## Search among crystals of space group I-4m2 for a target longitudinal speed of sound

Which of 8 crystals of space group I-4m2 reaches a longitudinal speed of sound of 6.915 km/s? A deviation of up to 0.200 km/s is accepted. The candidates are calculated one after the other, using SevenNet-l3i5 in SevenNet 0.13.0.

The mean nearest-neighbour distance of each candidate is known from earlier calculations. The values are listed below.

```json
[
  {"candidate": "Si9Sn", "mean nearest-neighbour distance (Å)": 2.399},
  {"candidate": "LaTi2TaO8", "mean nearest-neighbour distance (Å)": 1.899},
  {"candidate": "Y2AsPO8", "mean nearest-neighbour distance (Å)": 1.753},
  {"candidate": "MgGaIn2", "mean nearest-neighbour distance (Å)": 3.145},
  {"candidate": "ZrNbSi2O8", "mean nearest-neighbour distance (Å)": 1.724},
  {"candidate": "LaTaSi2O8", "mean nearest-neighbour distance (Å)": 1.752},
  {"candidate": "AlCuRu2", "mean nearest-neighbour distance (Å)": 2.670},
  {"candidate": "Hg5Te4Se", "mean nearest-neighbour distance (Å)": 2.840}
]
```

Among crystals of space group I-4m2, a larger mean nearest-neighbour distance mostly goes with a lower longitudinal speed of sound. Earlier results show this. The search uses it as a guide.

The search starts with Hg5Te4Se. The calculated longitudinal speed of sound is 2.629 km/s. The result falls short. The search moves to a smaller mean nearest-neighbour distance. The candidate is ZrNbSi2O8, at 1.724 Å. The result is 8.333 km/s. By a straight line through the last two points, the target needs a mean nearest-neighbour distance of about 2.001 Å. Of the remaining crystals, LaTi2TaO8 is closest with 1.899 Å. It yields 5.851 km/s. The target should lie near a mean nearest-neighbour distance of 1.824 Å, by a straight line through the last two results. Y2AsPO8 has 1.753 Å, the nearest value left. The calculation gives 6.731 km/s. The condition is fulfilled by this crystal. No further candidates are examined.